Searching crystals that contain indium for a crystal with a given band gap

We calculate the band gap of 10 crystals that contain indium one by one with r2SCAN in VASP until one reaches 1.2 eV within 0.1 eV. The crystal structures come from an earlier relaxation with PBEsol. Below, we list the mean atomic mass of each candidate, available before the search.

| candidate | mean atomic mass (u) |
|---|---|
| Li2AlInSe4 (I-4) | 58.9 |
| InAsO4 (P3_121) | 42.3 |
| ScGa2InO6 (P-3m1) | 39.5 |
| AlGa2InO6 (P-3m1) | 37.7 |
| Ga2In2Te3Se (Fmm2) | 103.9 |
| LiTaNbInN4 (I-4m2) | 56.5 |
| Ga2In2As3P (Pm) | 78.1 |
| AlIn5Bi6 (P-4m2) | 154.6 |
| Al3Ga2InAs6 (Cm) | 65.4 |
| EuIn2SiGe (I4mm) | 96.5 |

Among crystals that contain indium, a higher mean atomic mass mostly goes with a smaller band gap, according to earlier results. The search uses this to pick candidates.

The search begins with AlGa2InO6. Its band gap is 2.8 eV. Too high. We therefore turn to Ga2In2As3P, whose mean atomic mass is higher at 78.1 u, and obtain 0.6 eV. A linear estimate from the last two results suggests a mean atomic mass of roughly 67.1 u. The closest remaining candidate is Al3Ga2InAs6, with 65.4 u, whose calculation yielded 1.1 eV. The search ends with Al3Ga2InAs6, which gives 1.1 eV and meets the target.